At which biaxial strain in the (010) plane does the volume per atom of TaNbO5 (Pm) come to 14.093 Å³, within 0.040 Å³? This is found out here by a series of calculations with PBE, carried out in VASP 6.6.1. The choice of settings is limited, since a run can be set up only at -1.2, 0, +1.2 and +2.4 %.

A value of 14.649 Å³ is found in the first run, which is made at +2.4 %.

So far the result is too high. It is known that stretching a crystal usually gives it more volume. Accordingly, +1.2 % is tried next, and 14.393 Å³ is obtained.

A linear estimate from the last two runs puts the target at about -0.2 %. Since the nearest setting that can be used is 0 %, the next run is made there. It gives 14.104 Å³.

This is within the tolerance, so the search is complete.